## Finding the share of F replaced by H that gives NaF (rock salt) the wanted transverse speed of sound

The question is simple to state: what share of F replaced by H gives NaF (rock salt) a transverse speed of sound of 3.64 km/s, to within 0.04 km/s? Calculations with PBEsol in VASP provide the answer. For this question, I am limited to 0, 25, 50, 75 and 100 %.

The first run, at 25 %, gives 3.41 km/s. Since the result lies below the target and one run says nothing about the direction, I add a run at 50 %, which gives 3.47 km/s.

I am moving the right way but have not arrived yet. The next run, at 100 %, gives 3.75 km/s. A straight line through the last two runs reaches the target at about 80 %. The nearest setting available is 75 %, which gives 3.56 km/s. No setting meets the tolerance. The target of 3.64 km/s lies between the results for 75 % and 100 %, which are neighbours, but neither is close enough. The closest is 75 %, with 3.56 km/s. A straight line between the two results reaches the target at about 86 %.